Matching a target net spin moment per atom outside the frozen 4f shells within crystals that contain palladium

Among 11 crystals that contain palladium, we look for a net spin moment per atom outside the frozen 4f shells of 2.85 μB, within 0.09 μB, and run PBE+U in VASP 6.6.1 on one candidate at a time. From earlier calculations, the volume per atom of each candidate is known:

\begin{tabular}{lrr}
\hline
candidate & structure & volume per atom (Å³) \\
\hline
EuTb2Pd3 & Pnma & 23.9 \\
GdHoPd8C2 & P6/mmm & 16.1 \\
Li9Nd7Gd4Pd4 & Cmmm & 25.9 \\
EuErPd8B2 & P6/mmm & 16.4 \\
Nd2EuPd5Sn5 & C2/m & 22.5 \\
Gd2TmPd4Ge4 & Immm & 19.2 \\
NdEu2Pd2 & R-3 & 29.0 \\
Gd2TbPd & Pnma & 28.7 \\
EuHoGa5Pd3 & Cmc2\_1 & 19.1 \\
EuDy3Pd4Ge4 & Pmmn & 20.2 \\
GdTbCd8Pd2 & Cmmm & 22.6 \\
\hline
\end{tabular}

The choice follows a trend in earlier results for crystals that contain palladium: a larger volume per atom usually comes with a larger net spin moment per atom outside the frozen 4f shells.

1. Our first calculation, on Gd2TmPd4Ge4, returns 1.31 μB.
2. Since the value lies below the target, we choose a larger volume per atom and calculate Li9Nd7Gd4Pd4 (25.9 Å³), which gives 1.31 μB.
3. The value falls short, so we move to NdEu2Pd2, with a larger volume per atom of 29.0 Å³. It returns 2.90 μB.

This crystal meets 2.85 μB, and the search concludes.